### CsRbSnBr6 (F-43m): thickness of a film with (110) faces for a specified mean nearest-neighbour distance

The thickness of a film with (110) faces that brings the mean nearest-neighbour distance of CsRbSnBr6 (F-43m) to 2.8926 Å ± 0.0020 Å is sought, using PBE in VASP. Permitted settings for the runs are 3.9, 7.9, 11.8 and 15.7 Å. Intermediate values are not available.

At 15.7 Å, the result is 2.8990 Å. The first run already used a setting at the end of the range, and its value came out too high. That leaves only the settings on one side of it, so the next run uses 7.9 Å. It gives 2.8740 Å. Next is 11.8 Å, between 7.9 Å and 15.7 Å, which bracket the target. It gives 2.8935 Å. This is close enough to 2.8926 Å. The search is complete.